### The mean nearest-neighbour distance of InN (rock salt) as a function of thickness of a film with (001) faces

Target: a mean nearest-neighbour distance of 2.319 Å for InN (rock salt), within 0.001 Å. Setting: thickness of a film with (001) faces. Method: r2SCAN in VASP. Calculations are available only at 4.7, 9.3, 14 and 18.6 Å.

The first run, at 9.3 Å, gives 2.316 Å. The value lies below the target. A second run, at 14 Å, gives 2.319 Å and shows the direction. This value is close enough to 2.319 Å. The search is complete after two runs.